# Determination of the uniaxial strain along z at which ZnS (zinc blende) attains a given volume per atom

For ZnS (zinc blende), the volume per atom depends on the uniaxial strain along z. The aim is to find the setting that gives 18.54 Å³ within a tolerance of 0.02 Å³, and LDA calculations in the unnamed code are used for this. Only a limited set of settings is available for the calculations, namely -3, -2.5, -2, -1, -0.5, 0, +0.5, +1, +1.5, +2, +2.5 and +3 %.

First, the calculation is carried out at 0 %. The result is 18.58 Å³.

It is known that stretching a crystal usually gives it more volume. With the current value too high, the setting is therefore moved to −0.5 %, and 18.48 Å³ is obtained.

The search is ended without success. Although 18.54 Å³ is bracketed by the results for −0.5 % and 0 %, both lie outside the tolerance. The best available setting is 0 %, with 18.58 Å³, while interpolation suggests that the target would be reached at about −0.20 %.